Goal: the strain along [0001] under uniaxial stress that brings the mean nearest-neighbour distance of Ni2P (P-62m) to 2.2607 Å, within 0.0006 Å. Each run is a calculation with PBE in VASP 6.6.1. Runs are possible only at the following settings: -3.6, -2.4, -1.2 and 0 %.

I start at −2.4 %, which gives 2.2684 Å. The result lies above the target, and the direction is not yet known. A run at −3.6 % gives 2.2729 Å. From the last two runs, a linear estimate gives −0.3 %. The closest setting available is 0 %, and it gives 2.2606 Å. The target of 2.2607 Å is now met within the tolerance, so the search ends after three runs.